At which biaxial strain in the (100) plane does the density of Ga2SbAs (P-4m2) reach 5.141 g/cm³, within 0.010 g/cm³? Calculations with optB88-vdW in CP2K 2026.2 can answer this. Runs were possible at a fixed set of settings only. These were -1.6, -0.8, 0 and +0.8 %.

A first calculation at 0 % gives 5.112 g/cm³.

It is known that stretching a crystal usually lowers its density. With the value too low, the search turns to −0.8 %. The result there is 5.173 g/cm³.

Between −0.8 % and 0 % there are no other settings to try. Their results fall on either side of 5.141 g/cm³, but neither is close enough. The nearer one is 0 %, which gives 5.112 g/cm³. A straight line between the two results crosses the target at about −0.38 %.